The task: among 12 crystals that contain arsenic, find one with a maximum zone-centre phonon frequency without LO shift of 881.7 cm⁻¹, give or take 20.0 cm⁻¹. Each candidate is calculated separately with MACE-MPA-0, using MACE.

Each candidate's mean atomic mass is known in advance and listed here.

```
candidate,structure,mean atomic mass (u)
Al6Sb2As3P,P3m1,55.1
YSc2Al2As5,R3m,60.7
GaSbAsN,Pmm2,70.1
LiCrAsI,P3m1,65.2
HfGaNi2As,I4mm,88.1
Al5BAs6,P3m1,49.6
Nb6SiAs,Pm-3,82.6
GaAsO3,R3m,38.5
BaCoPtAs2,I-4m2,108.2
Al4Ga4Sb3As5,Pm,70.4
Zn3As2O8,C2/c,36.5
AlGa4InAs6,Cm,72.5
```

Among crystals that contain arsenic, a higher mean atomic mass has mostly gone with a lower maximum zone-centre phonon frequency without LO shift in earlier results, which tells us where to look.

As a first try we take Nb6SiAs. The calculated maximum zone-centre phonon frequency without LO shift is 264.1 cm⁻¹.

Since the result is too low, Zn3As2O8 comes next. Its mean atomic mass of 36.5 u is lower. The calculation gives 873.0 cm⁻¹.

The result is close enough, so the search can stop here with this crystal.